Which of 10 crystals that contain lutetium has a density of 6.9 g/cm³, within 0.2 g/cm³? We calculated the density with r2SCAN in VASP 6.6.1, one candidate at a time. The following table gives the known mean atomic mass of each candidate.

| candidate | structure | mean atomic mass (u) |
|---|---|---|
| LuYO3 | P6_3/mmc | 62.4 |
| Lu2Ti2O7 | Fd-3m | 50.7 |
| LuPtBi | half-Heusler | 193.0 |
| CsLuCdSe3 | Cmcm | 109.5 |
| LuYSn6 | P4/mmm | 122.0 |
| LuVSe4 | I4_1/amd | 90.3 |
| LuScAlInO6 | R3 | 45.8 |
| LuSc3N4 | P-43m | 45.7 |
| Lu2ScInN4 | I-4m2 | 70.7 |
| Lu8Te | P-62m | 169.7 |

For crystals that contain lutetium, earlier results indicate that the density is mostly higher where the mean atomic mass is higher. The search made use of this relation.

We began with Lu2ScInN4, for which the density is 9.2 g/cm³. To lower the result, we selected a crystal with a lower mean atomic mass: LuSc3N4, at 45.7 u. Its calculation yields 5.0 g/cm³. A straight line through the two most recent results meets the target at a mean atomic mass near 57.0 u. The nearest remaining candidate, LuYO3 with 62.4 u, gives 7.0 g/cm³. With the tolerance met, this crystal is identified as the one sought.